## Determination of the biaxial strain in the (001) plane at which TaWC2 (P4/mmm) attains a specified Fermi velocity

Calculations with PBEsol in GPAW are used to establish the biaxial strain in the (001) plane that gives TaWC2 (P4/mmm) a Fermi velocity of 8.30 ×10⁵ m/s, to within 0.01 ×10⁵ m/s. Only the settings -1.5, -0.75, 0, +0.75 and +1.5 % can be used for runs.

A first calculation is made at 0 %, with the result 8.38 ×10⁵ m/s.

The value is above the target, and the direction of change is not yet known, so +0.75 % is tried next. It gives 8.30 ×10⁵ m/s. The target of 8.30 ×10⁵ m/s is thus reached within the tolerance, and the search ends here.